### The biaxial strain in the (11-20) plane at which CaIn2 (P6_3/mmc) reaches a target volume per atom

The task: find the biaxial strain in the (11-20) plane at which CaIn2 (P6_3/mmc) has a volume per atom of 28.421 Å³, to within 0.080 Å³. We compute with PET-OMat-S in UPET. The set of possible settings consists of 0, +1.5, +3 and +4.5 % and nothing in between.

We start at +4.5 % and obtain 29.503 Å³. We know that stretching a crystal usually gives it more volume. With the current value too high, this points to +3 %, which yields 28.934 Å³.

Through the last two results, a straight line hits the target near +1.6 %. At +1.5 %, the nearest setting we can use, we get 28.373 Å³. That is close enough to the target 28.421 Å³, and the search ends. It takes three runs in total.